For La2ScAlO6 (P4/mmm), we look for the pressure at which the lattice parameter a comes to 5.4509 Å, allowing a deviation of 0.0050 Å. Each run uses SevenNet-l3i5 in SevenNet. Calculations are available only at the following settings: 0, 2.5, 5, 7.5 and 10 GPa.

At 10 GPa, the first result is 5.4285 Å. So far the result is too low. We know that pressure usually shortens the lattice parameters. Following that, the next run uses 5 GPa and yields 5.4736 Å.

Drawing a straight line through the last two points gives an estimate of about 7.5 GPa. We run the nearest setting, 7.5 GPa, and get 5.4504 Å. Since this result is within the tolerance of the target, no further run is needed.